**Finding a crystal with a chosen maximum zone-centre phonon frequency without LO shift among crystals of four elements**

Out of 12 crystals of four elements, I looked for one with a maximum zone-centre phonon frequency without LO shift of 580.52 cm⁻¹, within 20.00 cm⁻¹. Each candidate was calculated in turn using SevenNet-0 in SevenNet 0.13.0.

The table below lists the mean nearest-neighbour distance of each candidate, taken from earlier calculations.

```
candidate   structure  mean nearest-neighbour distance (Å)
MnCoNi5Ir        Pmmm                                2.475
Co2W2CS        Pmn2_1                                2.046
Al2B3P2N3          Cm                                1.697
LaLuSc2O6      P4/mmm                                2.174
AgAuPd2Sn2      P-3m1                                2.788
Hf6GeSnC6         R3m                                2.200
Li2CoNiO4       P-3m1                                1.985
ZrHfGe2O6        P4mm                                2.049
SiGeSn2O8         I-4                                1.801
KNaTa2O6         Amm2                                2.159
HfTiPb2O6        Pmm2                                2.056
CaLi4CdGe2       R-3m                                2.724
```

For crystals of four elements, earlier results suggest that a larger mean nearest-neighbour distance usually goes with a lower maximum zone-centre phonon frequency without LO shift. This trend helped to decide which candidate to try next.

The calculation for ZrHfGe2O6, the first candidate, gives 790.42 cm⁻¹. As this is too high, a crystal with a larger mean nearest-neighbour distance was needed, and Hf6GeSnC6, at 2.200 Å, gives 588.48 cm⁻¹. This is within the tolerance, so this crystal is the one that was being looked for.